# Searching crystals that contain selenium for a desired maximum zone-centre phonon frequency without LO shift

We searched 11 crystals that contain selenium for a maximum zone-centre phonon frequency without LO shift of 206.6 cm⁻¹ (within 10.0 cm⁻¹). The maximum zone-centre phonon frequency without LO shift of each candidate was computed in turn with rVV10 in the unnamed code. The mean atomic mass is already known for every candidate and is listed below.

```
candidate	structure	mean atomic mass (u)
GeSnSe2	Pmc2_1	87
Al2Cd2Se5	P-3m1	75
SnSe	Cmcm	99
MoTeSe	P-6m2	101
NbSe2	R3m	84
ZnCoSe2	P-4m2	71
GaInSeS	P-6m2	74
TaSnSe2S2	P-3m1	87
GaAsP2Se6	R3	68
Ti2TeSe2S	P3m1	69
Sb4TeSe5	Cm	101
```

We are guided by earlier results for crystals that contain selenium, in which a higher mean atomic mass mostly came with a lower maximum zone-centre phonon frequency without LO shift.

Calculating GaAsP2Se6 first, we find a maximum zone-centre phonon frequency without LO shift of 423.8 cm⁻¹. Being above the target, this calls for a candidate with a higher mean atomic mass. SnSe, at 99 u, gives 155.0 cm⁻¹. Since the value is too low, the next candidate should have a lower mean atomic mass. We chose GeSnSe2, with 87 u, and found 202.2 cm⁻¹. That result lies within the tolerance, which makes this crystal the one sought. The search took three runs in total.